The task: find the pressure at which Al4Te2SeS (P3m1) has a minimum direct gap of 1.979 eV, within 0.010 eV. We use HSE06@PBE in GPAW 26.7.0 for each run. We did not relax the structures with the same method. That step was done with PBE+D3(BJ). Only a fixed set of settings can be run: 0, 2, 4 and 8 GPa.

First run: at 0 GPa, we get 1.915 eV. The first run sat at one end of the settings, and the value was too low. There is nowhere to go but the other way. So the next run uses 2 GPa, which gives 1.917 eV.

The value moved toward the target, but not all the way. The next setting is 4 GPa, further on. There we get 1.974 eV. That falls within the tolerance. We are done after three runs.

The table below lists all of these runs, in the order they were made.

| pressure (GPa) | minimum direct gap (eV) |
|---|---|
| 0 | 1.915 |
| 2 | 1.917 |
| 4 | 1.974 |